# Searching among crystals that contain antimony for a target maximum zone-centre phonon frequency without LO shift

The target is a maximum zone-centre phonon frequency without LO shift of 327 cm⁻¹, within 9 cm⁻¹, among 9 crystals that contain antimony. Calculations with LDA in CP2K were done for one candidate at a time.

The table below lists the volume per atom of each candidate, taken from earlier calculations.

```
candidate,structure,volume per atom (Å³)
GaIn2SbP2,P3m1,25.82
Al2In2SbP3,Pm,24.33
CoSb,NiAs type,16.10
Al2InSbP2,I-4m2,24.18
Al4Bi2SbAs,P-42m,27.88
GaGe2SbTe5,P3m1,27.03
GaInSbAs,P3m1,27.71
ScBSb2,P3m1,21.95
SnSb2Te4,R-3m,31.14
```

For crystals that contain antimony, earlier results suggest that a larger volume per atom usually goes with a lower maximum zone-centre phonon frequency without LO shift. This trend helped to decide which candidate to try next. For the first candidate, Al2In2SbP3, the maximum zone-centre phonon frequency without LO shift is 381 cm⁻¹. As this is too high, a crystal with a larger volume per atom was needed, and GaIn2SbP2, at 25.82 Å³, gives 352 cm⁻¹. Based on a straight line through the last two results, the volume per atom needed is about 27.10 Å³. The closest remaining candidate is GaGe2SbTe5 (27.03 Å³), giving 175 cm⁻¹. The closest result obtained was 352 cm⁻¹, for GaIn2SbP2. According to the trend in the results and the guiding rule, a volume per atom between 25.82 Å³ and 27.03 Å³ would be needed, but no candidate left to try had a value in that range, and so the search was brought to an end at this point.